The aim of this search is a shear modulus of 61.1 GPa within 3.0 GPa among 13 crystals of three elements. The shear modulus of each candidate was calculated individually with PET-OMat-S in UPET 0.3.1. For reference, the candidates and their mean nearest-neighbour distance, known from earlier calculations, are:

```
candidate  structure  mean nearest-neighbour distance (Å)
La2BiSb         R-3m                                3.291
Co3Cu3Sb2       P4mm                                2.627
Al3Ga2Ni5     P4/mmm                                2.506
Cu2PdSn       Pmn2_1                                2.708
Mn2ZnNi       P4/mmm                                2.545
Mg3Zn2O5        R-3m                                2.134
In2PtBi2        C2/c                                2.861
Ni3PdGe4          Pm                                2.400
NiRuGe2       Pmn2_1                                2.425
AgPdSn8         C222                                2.843
YHfN2         P4/mmm                                2.345
YHfCo11         Imm2                                2.412
NaNbO3           R-3                                2.015
```

For crystals of three elements, earlier calculations show that the shear modulus mostly falls as the mean nearest-neighbour distance rises: a larger mean nearest-neighbour distance usually comes with a lower shear modulus. This guided my choice.

For the first candidate, NiRuGe2, the calculation gives 68.8 GPa. Because this is too high, I picked Al3Ga2Ni5 next, with a larger mean nearest-neighbour distance (2.506 Å). The calculation yields 60.5 GPa. This crystal is therefore the one I was looking for.